My aim is a crystal among 10 crystals of space group P4/mmm that contain oxygen with a bulk modulus of 90.8 GPa, give or take 3.0 GPa. I run PBEsol calculations in VASP for one candidate after another. The table below gives the formation energy of each candidate, as known from earlier calculations.

| candidate | formation energy (eV/atom) |
|---|---|
| SrZrTeO2 | -2.246 |
| Sr2TiNbO6 | -3.148 |
| SrCuO2 | -1.812 |
| SrAuO2 | -1.506 |
| BaZrSeO2 | -2.561 |
| SrAgO2 | -1.584 |
| BaTaPO2 | -2.020 |
| Ca2ZrSnO6 | -2.731 |
| RbHf2AlO6 | -2.989 |
| SrPbO2 | -1.954 |

I used a trend from earlier results for crystals of space group P4/mmm that contain oxygen. Those with a higher formation energy mostly have a lower bulk modulus.

1. The first candidate is BaZrSeO2, with a bulk modulus of 107.7 GPa.
2. Since the result is too high, I moved to SrZrTeO2, whose formation energy is higher at -2.246 eV/atom. The result is 92.8 GPa.

This crystal is the one that matches the target of 90.8 GPa, so the search is complete.